The aim here is to find the biaxial strain in the (110) plane at which Ba2ZrTiO6 (Fm-3m) attains an in-plane stress of 4.6 GPa, to within 0.5 GPa. The answer comes from calculations with PBE, run in CP2K. Within this study, a crystal can be computed at -1.6, -0.8, +0.8 and +1.6 % only.

An initial run is made at +0.8 %, and it gives 2.5 GPa. It is well established that more stretching needs more tensile stress. As the current result was too low, the setting +1.6 % was the sensible next choice, and it returned 4.8 GPa. The value is acceptably close to 4.6 GPa, and no further runs are required. An interpolation between the calculated points places the exact value of 4.6 GPa near +1.530 %.